Goal: a minimum direct gap of 0.95 eV (tolerance 0.01 eV) for GeSe (single layer), by adjusting the strain along the line at right angles to a shortest lattice vector under uniaxial stress. Method: PBEsol in VASP 6.6.1. I can only run calculations at the following settings: -2, -1, 0, +1 and +2 %.

Starting point: 0 %, result 0.89 eV. With the value too low and only one run done, I chose −2 % as a probe. It gave 0.81 eV. That moved away from the target. I turned to the other side and tried +2 %, which gave 0.95 eV. At +2 % I obtained 0.95 eV, which meets the target. In total I needed three runs.

For reference, I collect every run from this section below, in the order they were carried out.

| strain (%) | minimum direct gap (eV) |
|---|---|
| 0 | 0.89 |
| −2 | 0.81 |
| 2 | 0.95 |